Adjusting biaxial strain in the (0001) plane to reach a target band gap in Hf3Si3N8 (R3)

Target for this series: a band gap of 2.656 eV for Hf3Si3N8 (R3), within 0.004 eV, by adjusting the biaxial strain in the (0001) plane. Calculations are done with PBEsol in VASP 6.6.1. The accessible settings are limited to 0, +1.5, +3 and +4.5 %, and the answer is therefore confined to these values.

The series began at 0 %, with a result of 2.719 eV. Because the first run was made at the extreme setting and its result was too high, the search can proceed in one direction only. The run at +3 % followed and gave 2.657 eV. The target is thus met within the tolerance, and the search concludes.